From a set of 11 crystals of three elements, a crystal with a maximum zone-centre phonon frequency without LO shift of 579.94 cm⁻¹, allowing a deviation of 20.00 cm⁻¹, is to be found. Each candidate is calculated individually in Quantum ESPRESSO at the PBEsol level.

The volume per atom of each candidate, known from earlier calculations, is listed below.

| candidate | volume per atom (Å³) |
|---|---|
| AlInO3 (Cc) | 14.9 |
| CaHCl (P6_3/mmc) | 16.3 |
| AlGa2N3 (Cmc2_1) | 11.1 |
| CsRbI2 (P-3m1) | 51.9 |
| WMoN2 (P6_3/mmc) | 9.9 |
| LiAgS (half-Heusler) | 17.1 |
| Pb2IN (R-3m) | 24.8 |
| NaAu2N (P4/mmm) | 21.0 |
| LiNi2Ge (Heusler) | 11.0 |
| Hf5GeN8 (F-43m) | 12.6 |
| TiTaAl2 (I4/mmm) | 16.0 |

Earlier results for crystals of three elements show that those with a larger volume per atom mostly have a lower maximum zone-centre phonon frequency without LO shift. This is used to guide the choice of candidates.

The first candidate is LiAgS, for which a maximum zone-centre phonon frequency without LO shift of 274.41 cm⁻¹ is obtained. The last result falls short of the target. A candidate with a smaller volume per atom is therefore calculated: WMoN2 (9.9 Å³), which yields 589.71 cm⁻¹. This is within the tolerance around the target of 579.94 cm⁻¹, so this crystal is the one sought. The search is ended after two runs.